Calculations with PBE in VASP are used to find, among 10 crystals that contain beryllium, one whose formation energy is -1.3582 eV/atom within 0.0600 eV/atom. Candidates are taken one at a time.

Earlier calculations provide the mean nearest-neighbour distance of every candidate, as listed in the following table.

```
candidate	structure	mean nearest-neighbour distance (Å)
BeCd2HgSe4	Pm	2.4691
BeAu4Se6	R-3m	2.5264
Be3HgSeS3	P3m1	2.1858
BeInAs	P6_3/mmc	2.5807
Be2Sn	antifluorite	2.5170
Be2CdHgTe4	P3m1	2.5614
CsBe2BO3F2	R32	1.6401
ZnBeSe2	I-42d	2.3117
Zr5Be	R32	2.9948
Zn4BeSe5	I-4m2	2.4215
```

For crystals that contain beryllium, previous results indicate that the mean nearest-neighbour distance and the formation energy tend to rise together, a larger mean nearest-neighbour distance mostly accompanying a higher formation energy. The next candidate is chosen with this in mind.

1. The first calculation, for BeInAs, yields 0.0063 eV/atom.
2. Too high, so the search moves to a smaller mean nearest-neighbour distance. Be3HgSeS3, at 2.1858 Å, yields -0.6425 eV/atom.
3. A linear estimate from the last two results places the target at a mean nearest-neighbour distance of about 1.7502 Å. The nearest remaining candidate is CsBe2BO3F2, at 1.6401 Å, which yields -2.8486 eV/atom.

The search was closed after three runs without a match. On the results so far and the rule guiding the search, the crystal sought should have a mean nearest-neighbour distance between 1.6401 Å and 2.1858 Å, yet none of the untried candidates falls within that interval. The closest value found was that of Be3HgSeS3, at -0.6425 eV/atom.